On the biaxial strain in the (001) plane required for a chosen mean nearest-neighbour distance in Na2HgO2 (I4/mmm)

We determine the biaxial strain in the (001) plane at which the mean nearest-neighbour distance of Na2HgO2 (I4/mmm) reaches 2.142 Å to within 0.001 Å, using PBE calculations in VASP. The settings considered here are limited to 0, +0.8, +1.6 and +2.4 %.

An initial run at 0 % yields 2.150 Å. The starting setting lay at the end of the available range and produced a value that was too high. Only settings on one side are thus admissible, and +0.8 %, tested next, gives 2.146 Å. A linear estimate from the two latest runs gives approximately +1.60 %. Running at the nearest available setting, +1.6 %, yields 2.143 Å. Agreement with 2.142 Å is thus achieved within the tolerance, concluding the search after three runs.